This memo tracks a search on MgO (rock salt). The share of Mg replaced by Zn is varied until the lattice parameter a is 4.30 Å within 0.01 Å. All runs use PBE in VASP. We can run at 0, 25, 50 and 75 % and at no other setting.

The first run is at 75 %. It gives 4.32 Å. The first run used a setting at the end of the range. Its result was too high. Only settings on one side remain. The next run uses 25 %. It gives 4.27 Å. A linear estimate puts the target near 55 %. The run at 50 %, the nearest available, gives 4.30 Å. This is within the tolerance. The search ends after three runs.